I want to find the strain along [1-100] under uniaxial stress at which Al3InC3 (P-6m2) has a volume per atom of 13.58 Å³, within 0.01 Å³. For this I use MACE-MPA-0 in MACE. My calculations are limited to the following settings: -1.5, -0.75, 0, +0.75 and +1.5 %.

The first run, at 0 %, gives 13.66 Å³. The value so far is too high. Since stretching a crystal usually gives it more volume, I move to -1.5 %, which gives 13.58 Å³. The result lies within the tolerance of the target, so I am done after two runs.